### Selection among crystals that contain phosphorus by maximum zone-centre phonon frequency without LO shift

The aim is to identify, among 12 crystals that contain phosphorus, a crystal whose maximum zone-centre phonon frequency without LO shift is 321.38 cm⁻¹ within 10.00 cm⁻¹. Candidates are calculated sequentially with PBE+D3, using SIESTA.

For each candidate, the mean atomic mass is known in advance. The values are as follows.

```
candidate,mean atomic mass (u)
Al2AsP (R3m),40
Al2GaAsP2 (I-4m2),43
Ga2AsP (P3m1),61
B2PN (Cm),17
Mg2PCl (R3m),29
AlGaSbP (P3m1),62
CaGa2P2 (P6_3/mmc),48
Al2BAsP2 (I-4m2),34
GaIn4As2P3 (R3m),77
Mg3AsP (Pmm2),36
Al2InAsP2 (I-4m2),51
In5AsP4 (I-4),77
```

Earlier results show that for crystals that contain phosphorus the maximum zone-centre phonon frequency without LO shift is mostly lower when the mean atomic mass is higher. The choice of candidates follows this trend. Al2BAsP2 is calculated first. Its maximum zone-centre phonon frequency without LO shift is 632.68 cm⁻¹. The result is too high. The next candidate therefore has a higher mean atomic mass: AlGaSbP, at 62 u, which gives 377.17 cm⁻¹. This is above the target, so a crystal with a higher mean atomic mass is taken next: GaIn4As2P3, with a mean atomic mass of 77 u. It gives 326.05 cm⁻¹. The result agrees with the target of 321.38 cm⁻¹ within the tolerance, and this crystal is therefore the one that was sought.